## Matching a target minimum direct gap within a set of crystals of space group Cmc2_1

We calculate the minimum direct gap of 12 crystals of space group Cmc2_1 one by one with r2SCAN in the unnamed code until one reaches 5.5 eV within 0.2 eV. The table below collects the formation energy of every candidate from earlier calculations.

| candidate | formation energy (eV/atom) |
|---|---|
| Ti2N2O | -2.04 |
| Ba2CdAs2 | -1.17 |
| ScTaO4 | -3.34 |
| Al3As2P | -0.66 |
| Ba2YInTe5 | -1.58 |
| Ba2MgAs2 | -1.27 |
| Mg2SbN3 | -0.53 |
| Ag2SnTe3 | -0.15 |
| Mg2PN3 | -1.12 |
| Ga3As2P | -0.47 |
| In3As2P | -0.38 |
| BaZnF4 | -3.41 |

Earlier results establish a rule that holds for crystals of space group Cmc2_1: as the formation energy rises, the minimum direct gap mostly falls. This rule steers the search.

We begin with Ba2MgAs2, which gives 1.3 eV. Since the result is too low, the next candidate has a lower formation energy. We choose ScTaO4 (-3.34 eV/atom) and obtain 4.2 eV. The value falls short of the target, so we move to BaZnF4, whose formation energy of -3.41 eV/atom is lower. It gives 5.4 eV. The value lies within the tolerance, so this is the crystal in question and no further candidates need checking.